### PbSe (rock salt): matching a target mean nearest-neighbour distance by adjusting the share of Se replaced by Te

We want to find the share of Se replaced by Te that brings the mean nearest-neighbour distance of PbSe (rock salt) to 3.1313 Å, give or take 0.0080 Å, using LDA in SIESTA 5.4.2. Runs can be done at 0, 25, 50, 75 and 100 %, but not at any setting in between or beyond.

The search begins at 25 %, with a result of 3.0885 Å.

We are below the target, and with only one run we cannot say which way to go. Trying 0 % gives 3.0440 Å.

A straight line through the last two runs reaches the target at about 49 %. The nearest available setting is 50 %, which gives 3.1266 Å.

That is close enough to the target of 3.1313 Å, so the search ends after three runs.